Which of 16 crystals that contain niobium has a volume per atom of 10.8 Å³, within 0.4 Å³? The volume per atom is calculated for one candidate at a time with PBEsol in VASP. For all candidates the mean atomic mass is known in advance.

| candidate | structure | mean atomic mass (u) |
|---|---|---|
| NaNbAg2Te4 | I-42m | 105.25 |
| Hf2TiNb2N5 | R3m | 66.07 |
| Nb4C3 | R-3m | 58.24 |
| Ca2NbBiO6 | Pmm2 | 47.80 |
| NbWC | R3m | 96.25 |
| Ta2Nb2PN3 | C2 | 77.59 |
| NbCoPtSi2 | I-4m2 | 80.62 |
| NbPtIrRu | P4mm | 145.32 |
| Zr3Nb3Ga2 | Pmm2 | 86.48 |
| TaNbSb2 | P1 | 129.34 |
| ScNbGe2 | Amm2 | 70.78 |
| KBaTiNbO6 | F-43m | 41.32 |
| NbSnPb2O6 | I4/m | 72.20 |
| NbRu | Cmmm | 96.99 |
| TaNb5As2P4 | Imm2 | 76.60 |
| Li2NbSbO6 | R-3 | 32.45 |

For crystals that contain niobium, earlier results link mean atomic mass and volume per atom. A higher mean atomic mass usually comes with a larger volume per atom. The next candidate is chosen on this basis.

First comes Nb4C3, with a volume per atom of 12.2 Å³. The value is too high. So the next pick is Ca2NbBiO6, whose mean atomic mass is lower, at 47.80 u. It gives 16.3 Å³. The result for Ca2NbBiO6 moved away from the target, against the rule of thumb. So the mean atomic mass is not all that counts. The search goes on. Since the value is too high, Li2NbSbO6 follows. Its mean atomic mass of 32.45 u is lower. The calculation gives 10.5 Å³. Its value meets the target of 10.8 Å³. This is the crystal that was looked for.